### Biaxial strain in the (001) plane as a means of setting the mean nearest-neighbour distance of ZrHfO4 (P-4m2)

Calculations with PET-MAD-S 1.6 in UPET 0.3.1 are used to locate the biaxial strain in the (001) plane at which the mean nearest-neighbour distance of ZrHfO4 (P-4m2) reaches 2.083 Å to within 0.001 Å. Runs are limited to -1, 0, +1 and +2 %, and no intermediate settings are available.

The first run, at 0 %, gives 2.064 Å. So far the value is too low. It is known that stretching a crystal usually moves its atoms apart. The search therefore moves to +2 %, which gives 2.083 Å. This lies within the tolerance, and the search is complete after two runs in total.